The study seeks the pressure at which TiSe2 (CdI2 type) has a mean nearest-neighbour distance of 2.499 Å, within 0.002 Å. We run LDA in VASP 6.6.1 to find it. Runs are available at 0, 1, 2 and 4 GPa and at no other setting.

We start at 0 GPa and obtain 2.515 Å. With the value too high, the study turns to the side that the physics favours, because pressure usually brings the atoms closer together. It runs 1 GPa and obtains 2.509 Å.

Drawing a straight line through the last two results places the target near 2.7 GPa. We take 2 GPa, the nearest setting we can use, and obtain 2.503 Å. The step helps but not enough. A run further on, at 4 GPa, returns 2.493 Å. The search ends without a suitable setting. The target of 2.499 Å lies between the results for 2 GPa and 4 GPa, which are neighbours, but neither falls within the tolerance. The closest is 2 GPa, with 2.503 Å, and a straight line between the two results reaches the target at about 2.8 GPa.